The search determines the thickness of a film with (010) faces at which the ionisation energy of GaInAsP (Cm) reaches 5.494 eV to within 0.004 eV, using HSE06@PBE calculations in GPAW. Structural relaxation preceded the calculations and was done with PBEsol. The computed data cover only the settings 4.1, 6.1, 8.1 and 10.2 Å.

A first calculation at 4.1 Å yields 5.673 eV. With the first run at the end of the range already too high, the remaining candidates lie on one side. Of these, 6.1 Å comes next and gives 5.494 eV. This meets the target within the tolerance and concludes the search.